Among 10 crystals of space group R3m that contain nitrogen, one with an elastic constant C11 of 431.81 GPa (tolerance 10.00 GPa) is sought. Each candidate is calculated in turn at the PET-OMat-S level in UPET. Values of formation energy for each candidate, from earlier calculations, are listed below.

```
candidate	formation energy (eV/atom)
Zr2Hf3CN4	-1.679
Ga3In4N7	-0.129
Hf3V2CN4	-1.321
GaIn4As3N2	0.131
GaB3SbN3	-0.427
Ga3In2N5	-0.224
In4As2PN	-0.017
AlCuBrN	0.025
AlGaSbN	-0.069
ZnSiN2	-0.532
```

The selection uses a trend from earlier results for crystals of space group R3m that contain nitrogen: where the formation energy is higher, the elastic constant C11 is mostly lower.

1. Starting with In4As2PN, the result is 92.32 GPa.
2. Since the value is below the target, Zr2Hf3CN4 is chosen next for its lower formation energy of -1.679 eV/atom. It yields 428.01 GPa.

With this result the target of 431.81 GPa is met. This is the crystal sought.